The aim is the biaxial strain in the (110) plane that brings the volume per atom of TlCuSe2 (I-42d) to 24.87 Å³, within 0.03 Å³. Calculations with PET-OMAD-S in UPET answer this. Computations were restricted to -2.25, -1.5, -0.75 and 0 %.

We start at 0 %, which gives 25.09 Å³.

The current value is too high, and stretching a crystal usually gives it more volume. Accordingly, -0.75 % is tried next and yields 24.89 Å³.

This lies within tolerance, so the search stops after two runs.